I tried to determine the biaxial strain in the (100) plane at which SrHfTiPbO6 (I-4) reaches an in-plane stress of -7.16 GPa, allowing a deviation of 0.50 GPa. All runs were done with PBE in CP2K. Runs were possible only at -2, -1, +1 and +2 %, so I had to choose from these values.

At -1 %, where I began, the value came out as -3.31 GPa. Because more stretching needs more tensile stress, and my value was too high, I tried -2 % next and obtained -6.97 GPa. That is close enough to the target of -7.16 GPa, and the search ended after two runs.